### Among crystals of three elements, one crystal with the wanted formation energy

The aim is to find, among 11 crystals of three elements, one with a formation energy of -1.928 eV/atom within 0.070 eV/atom. Candidates are calculated one at a time with PBEsol in VASP. Earlier calculations give the mean nearest-neighbour distance of each candidate, listed below.

| candidate | structure | mean nearest-neighbour distance (Å) |
|---|---|---|
| Al2GaAs3 | P3m1 | 2.46 |
| Co2NiAg | P3m1 | 2.47 |
| TiAl2Ru | F-43m | 2.64 |
| Zr3HfO8 | I-42m | 2.07 |
| LaRhSn | P-62m | 2.89 |
| Nb2CoSi2 | Immm | 2.40 |
| Nb2PtSi2 | Immm | 2.47 |
| Zr3Hf4Al | P-6m2 | 3.06 |
| Hf2SN2 | P6_3/mmc | 2.23 |
| Zr2CN | P-3m1 | 2.31 |
| La4AsN3 | Pm-3m | 2.76 |

Earlier results for crystals of three elements show that those with a larger mean nearest-neighbour distance mostly have a higher formation energy. This guides the choice of candidates.

The search begins with TiAl2Ru. Its formation energy is calculated as -0.560 eV/atom. The result exceeds the target, so the search turns to a smaller mean nearest-neighbour distance. With Hf2SN2, whose mean nearest-neighbour distance is 2.23 Å, the value is -1.919 eV/atom. This lies within the tolerance of the target, and the crystal is the one looked for. The search ends after two runs.